The question is which share of Zn replaced by Mg brings the lattice parameter b of Zn3CdTe4 (Pm) to 4.418 Å, within 0.010 Å. It is answered by r2SCAN+D3(BJ) calculations carried out with the unnamed plane-wave code. Runs are available at 0, 33.3, 66.7 and 100 % and at no intermediate or further settings.

Starting at 0 %, the calculated value is 4.352 Å. The first run used a setting at one end of the available range, and the result was too low. Only settings on one side are therefore left, and 66.7 % was run next. It gave 4.484 Å.

A straight line through the last two runs reaches the target at about 33 %. The nearest available setting is 33.3 %, which gives 4.419 Å. This is within the tolerance, so the search ends after three runs.